The aim is to find the share of Ge replaced by Sn at which the mean nearest-neighbour distance of Si5Ge3C4 (Pm) reaches 2.025 Å, within 0.004 Å. This is determined by a series of PBEsol calculations in CP2K. Within this study, a crystal can be evaluated at 0, 33.3, 66.7 and 100 % only.

A first calculation is made at 66.7 % and returns 1.988 Å. As the result falls short of the target and its dependence on the setting is not yet known, a second point is taken at 0 %, which gives 1.935 Å. Since the last change led away from the target, 100 %, on the other side, is tried next and gives 2.023 Å. This agrees with the target of 2.025 Å within the tolerance, and the search ends after three runs.

The complete set of runs, arranged in the order in which they were made, is given in the table below.

| share replaced (%) | mean nearest-neighbour distance (Å) |
|---|---|
| 66.7 | 1.988 |
| 0 | 1.935 |
| 100 | 2.023 |